Among 10 crystals that contain arsenic, one with a band gap of 0.27 eV is sought. The tolerance is 0.06 eV. Candidates are calculated one after the other with MS2 in VASP 6.6.1. The crystal structures were relaxed beforehand with r2SCAN. The mean atomic mass of every candidate is already known. It is listed below.

| candidate | mean atomic mass (u) |
|---|---|
| Zn2As2O7 (C2/m) | 36 |
| In2AsN (R3m) | 80 |
| RbCo2As2 (I4/mmm) | 71 |
| Ga8As5P3 (P2) | 64 |
| InAs (zinc blende) | 95 |
| MgHgGe2As4 (I-4) | 84 |
| In4AsP3 (P-43m) | 78 |
| Cs5Cd2As3 (I4/mmm) | 111 |
| AlGaIn2Sb2As2 (Pmm2) | 90 |
| MgHgPb2As4 (I-4) | 117 |

Earlier results cover crystals that contain arsenic. In them, a smaller band gap usually accompanies a higher mean atomic mass. That trend guides which candidate comes next.

The opening candidate is MgHgPb2As4, with a result of 0.00 eV. The result is too low. Next comes Cs5Cd2As3, with a lower mean atomic mass of 111 u. Its value is 0.00 eV. Too low. The next pick is InAs, whose mean atomic mass is lower, at 95 u. The result is 0.00 eV. That is too low. The next candidate has a lower mean atomic mass. It is AlGaIn2Sb2As2, with a mean atomic mass of 90 u. It gives 0.26 eV. That is the crystal looked for. No further candidates are needed.